Which of these 12 films that contain nitrogen has an electron affinity of 6.11 eV, give or take 0.10 eV? We go through them one by one, computing the electron affinity with HSEsol in VASP 6.6.1. The starting point is a set of structures relaxed with r2SCAN, a different method from the one behind these results. Earlier calculations provide the band gap for all of the candidates, collected in this table:

| candidate | crystal structure | film | band gap (eV) |
|---|---|---|---|
| Sn3N4(10-10) | P6_3/m | 7.6 Å | 0.444 |
| InN(10-10) | wurtzite | 9.3 Å | 0.982 |
| Hf2N2O(100) | C2/m | 17.7 Å | 2.991 |
| ScIn2N3(100) | Cmc2_1 | 16.0 Å | 2.162 |
| AlBN2(11-20) | P3m1 | 8.6 Å | 3.939 |
| YWN3(001) | C2/c | 11.6 Å | 2.571 |
| BN(10-10) | wurtzite | 6.6 Å | 5.551 |
| Al3AsPN(11-20) | P3m1 | 5.5 Å | 1.373 |
| YSc2InN4(100) | I4/mmm | 11.6 Å | 1.903 |
| Sc5GaN6(010) | C2/m | 9.4 Å | 1.978 |
| ZnSiN2(11-20) | P3m1 | 4.6 Å | 2.338 |
| ScAl2InN4(11-20) | P3m1 | 6.6 Å | 2.636 |

What guides the choice is a trend in earlier results for films that contain nitrogen: where the band gap is larger, the electron affinity is mostly smaller.

The first calculation is for Sc5GaN6(010), and the result is 2.11 eV. The value is too low. The next choice is therefore Sn3N4(10-10), which has a smaller band gap of 0.444 eV, and its result is 6.09 eV. So the search stops here, since this crystal is the one we were after, found after two runs.